Runs with MS2 in VASP are used to determine the shear strain between [11-20] and [1-100] at which MoN (NiAs type) has a Fermi velocity of 6.78 ×10⁵ m/s, within 0.01 ×10⁵ m/s. The geometries come from an earlier relaxation with r2SCAN. Runs can be carried out at 0, +1.8, +3.6 and +5.4 %, and nowhere in between.

The initial calculation, at 0 %, returns 7.06 ×10⁵ m/s. With the first result too high at an end of the range, only one side of the settings was left to try. Setting +1.8 % came next and yielded 7.00 ×10⁵ m/s. Continuing in the same direction, the next run at +3.6 % gives 6.91 ×10⁵ m/s. On a linear estimate from the two latest runs, the target lies near +6.2 %. The nearest setting is +5.4 %, giving 6.78 ×10⁵ m/s. This lies within the tolerance, so the search ends here.